For NbN (WC type), we searched for the strain along [11-20] under uniaxial stress that brings the volume per atom to 10.98 Å³, allowing a deviation of 0.01 Å³, using r2SCAN as implemented in the unnamed code. Runs are available at -2, -1, 0, +1 and +2 % and at no other settings.

At 0 %, the starting point, the result is 10.86 Å³. The value so far is too low. Since stretching a crystal usually gives it more volume, the next run moved to +1 %, which gave 10.92 Å³. The linear estimate based on the last two runs is about +2.0 %. Running at +2 %, the nearest setting on offer, gives 10.98 Å³. This meets the target of 10.98 Å³ within the tolerance, which concludes the search.